## Finding a crystal with a specified band gap among crystals of space group P3m1 that contain oxygen

This search looks for a band gap of 0.210 eV, within 0.030 eV, among 12 crystals of space group P3m1 that contain oxygen. Each candidate is calculated in turn with rVV10 in the unnamed code. The following table lists the formation energy of every candidate from earlier calculations.

| candidate | formation energy (eV/atom) |
|---|---|
| MgHfGe2O5 | -2.11 |
| MgZrGe2O5 | -2.10 |
| Pt4Se3SO4 | -0.41 |
| CdGe2SnO5 | -1.10 |
| HfCdGe2O5 | -1.69 |
| ZnSiGe2O5 | -1.41 |
| Pt4SeS3O4 | -0.47 |
| PtTeO | -0.32 |
| MgZn2Ge3O6 | -1.42 |
| MgWGe2O5 | -1.49 |
| W2MoO6 | -2.02 |
| MgZn2Hg3O6 | -1.09 |

Among crystals of space group P3m1 that contain oxygen, those with a higher formation energy mostly have a smaller band gap, according to earlier results. The search uses this trend.

The search begins with ZnSiGe2O5. Its band gap is 0.000 eV. The result is too low. We therefore pick a crystal with a lower formation energy: HfCdGe2O5, at -1.69 eV/atom. It gives 0.194 eV. This crystal is therefore the one sought, and the search ends.